We now seek, among 11 crystals of space group P2_1/m that contain oxygen, a crystal with a band gap of 3.3 eV, allowing 0.2 eV. The band gap is obtained with r2SCAN in GPAW for one candidate after another.

The mean atomic mass is already known for all candidates. It is listed in the following table.

```
candidate  mean atomic mass (u)
ZrTiO4                    33.85
YHO2                      30.48
SnSO3                     39.75
KClO3                     24.51
MgZnCdO3                  41.68
HfTiO4                    48.39
TaNbO5                    50.55
K2HBrO                    35.02
Na2H3CO4F                 13.09
CuSnO2                    53.56
LaLuO3                    72.38
```

Among crystals of space group P2_1/m that contain oxygen, a higher mean atomic mass has mostly gone together with a smaller band gap in earlier results, and the search makes use of this.

The search starts with TaNbO5. Its band gap is 2.6 eV. This is too low, so the next candidate should have a lower mean atomic mass: HfTiO4, with a mean atomic mass of 48.39 u. It gives 3.3 eV. With this, the crystal that matches the target of 3.3 eV has been found.